Target: a Poisson's ratio of 0.2643 for CaSe (rock salt), within 0.0020. I vary the share of Ca replaced by Pb and calculate with PET-OMAD-S, using UPET. I can only run the calculation at 0, 25, 50, 75 and 100 %.

I start at 50 %. It gives 0.2693. The value is too high, and one run gives no direction. Second run at 25 %: 0.2636. That meets the target of 0.2643, and I end the search. By interpolation, I estimate 0.2643 at about 28.1 %.